Searching over share of Al replaced by Ga for a target mean nearest-neighbour distance in AlAs (rock salt)

Here we search for one setting. What share of Al replaced by Ga brings the mean nearest-neighbour distance of AlAs (rock salt) to 2.6475 Å? We accept any result within 0.0020 Å. The runs use GPAW with PBEsol. We can only run the calculation at a fixed set of settings. These are 0, 25, 50, 75 and 100 %.

Run one, at 75 %, gives 2.6517 Å.

We are too high, and one point says nothing about the slope. Next we run at 50 %, and get 2.6413 Å.

None of the settings gives a result within the tolerance. The target of 2.6475 Å is bracketed by the neighbours 50 % and 75 %. Of these, 75 % comes closest, with 2.6517 Å. If we join the two results by a straight line, the target sits at about 65 %.